# Selecting from crystals of space group P3_121 that contain oxygen by lattice parameter a

Which of 11 crystals of space group P3_121 that contain oxygen has a lattice parameter a of 5.30 Å, within 0.01 Å? We calculate the lattice parameter a for one candidate at a time, with SevenNet-l3i5 in SevenNet 0.13.0. Each candidate comes with a known mean atomic mass, listed below.

| candidate | mean atomic mass (u) |
|---|---|
| SiO2 | 20.0 |
| GaBiO4 | 57.1 |
| AlSbO4 | 35.5 |
| GaPO4 | 27.4 |
| GaSbO4 | 42.6 |
| AlAsO4 | 27.7 |
| GaAsO4 | 34.8 |
| AlPO4 | 20.3 |
| GeO2 | 34.9 |
| TiO2 | 26.6 |
| AlBiO4 | 50.0 |

For crystals of space group P3_121 that contain oxygen, earlier results link the two properties: when the mean atomic mass is higher, the lattice parameter a is mostly larger. We choose candidates with this in mind.

1. GaAsO4 goes first. It gives 5.11 Å.
2. The value falls short. We choose GaSbO4, whose mean atomic mass of 42.6 u is higher. The calculation yields 5.30 Å.

This is within the tolerance of the target, and the search stops after two runs.